Which of 11 films that contain platinum has a maximum atomic spin moment of 2.920 μB, within 0.090 μB? We calculate the maximum atomic spin moment for one candidate at a time. Each run uses PBEsol in Quantum ESPRESSO. The density of states near the Fermi level of each candidate was calculated earlier. The next table gives these values.

```json
[
  {"candidate": "CoPd3Pt2(101)", "crystal structure": "–", "film": "14 Å, Co at the surface", "DOS within 0.2 eV of the Fermi level (states/eV per atom)": 1.500},
  {"candidate": "MnPt3(111)", "crystal structure": "Cu3Au type", "film": "6.7 Å", "DOS within 0.2 eV of the Fermi level (states/eV per atom)": 1.102},
  {"candidate": "VPt3(100)", "crystal structure": "I4/mmm", "film": "7.7 Å", "DOS within 0.2 eV of the Fermi level (states/eV per atom)": 1.131},
  {"candidate": "Ni5Pt(100)", "crystal structure": "C2/m", "film": "12.2 Å", "DOS within 0.2 eV of the Fermi level (states/eV per atom)": 1.693},
  {"candidate": "FeNi4Pt(110)", "crystal structure": "–", "film": "8 Å, Fe at the surface", "DOS within 0.2 eV of the Fermi level (states/eV per atom)": 1.151},
  {"candidate": "CrPtTe2(11-20)", "crystal structure": "P-3m1", "film": "6.2 Å", "DOS within 0.2 eV of the Fermi level (states/eV per atom)": 0.658},
  {"candidate": "Fe3Ni2Pt(100)", "crystal structure": "Pmma", "film": "5.5 Å", "DOS within 0.2 eV of the Fermi level (states/eV per atom)": 1.004},
  {"candidate": "FeCoPt(100)", "crystal structure": "Imm2", "film": "6.6 Å", "DOS within 0.2 eV of the Fermi level (states/eV per atom)": 1.038},
  {"candidate": "Fe3CoNiPt(110)", "crystal structure": "P4mm", "film": "7.5 Å", "DOS within 0.2 eV of the Fermi level (states/eV per atom)": 0.951},
  {"candidate": "Ni4AuPt(110)", "crystal structure": "–", "film": "8 Å, Au at the surface", "DOS within 0.2 eV of the Fermi level (states/eV per atom)": 1.596},
  {"candidate": "Co3Pt2Si(110)", "crystal structure": "–", "film": "11 Å, Si at the surface", "DOS within 0.2 eV of the Fermi level (states/eV per atom)": 1.279}
]
```

Earlier data on films that contain platinum help here. In these, the maximum atomic spin moment is mostly smaller where the density of states near the Fermi level is higher. This tells us which candidate to try.

We begin with VPt3(100), which gives 0.852 μB. The result is below the target. The next candidate should have a lower density of states near the Fermi level. We take Fe3CoNiPt(110), whose density of states near the Fermi level is 0.951 states/eV per atom. It gives 2.945 μB. The value agrees with 2.920 μB within the tolerance. So this crystal is the one we wanted.